# Finding the pressure that gives MnCoS (half-Heusler) a target Fermi velocity

The study seeks the pressure at which MnCoS (half-Heusler) has a Fermi velocity of 2.54 ×10⁵ m/s, within 0.01 ×10⁵ m/s. We run PBEsol in VASP 6.6.1 to find it. Runs are available at 0, 1.5, 3 and 6 GPa and at no other setting.

The first run, at 6 GPa, gives 2.61 ×10⁵ m/s. The opening run at the edge of the range returns a value above the target. That leaves settings on one side only, and 3 GPa comes next, with a result of 2.54 ×10⁵ m/s. That meets the target of 2.54 ×10⁵ m/s within the tolerance, and the search stops after two runs.